### A screen of point defects in crystals that contain cadmium by defect formation energy

Out of 10 point defects in crystals that contain cadmium, which one has a defect formation energy of 2.45 eV (within 0.10 eV)? To find out, we calculated the defect formation energy for the candidates one after the other, using PBE in SIESTA. From earlier calculations we already know the maximum shift of a host atom for every candidate. These values are shown here:

| candidate | crystal structure | defect | max. shift of a host atom (Å) |
|---|---|---|---|
| Cd4SeS3 | P-43m | Se vacancy, cell of 31 atoms | 0.61 |
| CdS | zinc blende | Cd vacancy, cell of 31 atoms | 0.11 |
| ZnCdO2 | P3m1 | Zn interstitial, cell of 37 atoms | 0.28 |
| CdPb5TeS5 | Cm | Pb vacancy (site 5 of 5), cell of 23 atoms | 0.83 |
| CdZnS2 | P3m1 | S vacancy (next to 1 Cd and 3 Zn), cell of 35 atoms | 0.94 |
| Zn2CdSeS2 | P3m1 | S vacancy (next to 1 Cd and 3 Zn), cell of 23 atoms | 1.13 |
| Cd4Te2SeS | P3m1 | Te vacancy (site 1 of 2), cell of 31 atoms | 0.78 |
| Zn2CdO3 | P3m1 | Zn vacancy (site 2 of 2), cell of 23 atoms | 0.25 |
| ZnCd3S4 | P3m1 | Cd vacancy (site 2 of 3), cell of 31 atoms | 0.22 |
| CdF2 | – | F vacancy, sheet, cell of 35 atoms | 0.20 |

Earlier results for point defects in crystals that contain cadmium show that those with a larger maximum shift of a host atom mostly have a lower defect formation energy. We used this to guide which candidate to try. First we calculated the Se vacancy in Cd4SeS3: 2.86 eV. This is too high, so next we tried a crystal with a larger maximum shift of a host atom: the Te vacancy in Cd4Te2SeS, whose maximum shift of a host atom is 0.78 Å. It gives 2.45 eV. That is close enough, so this is the one.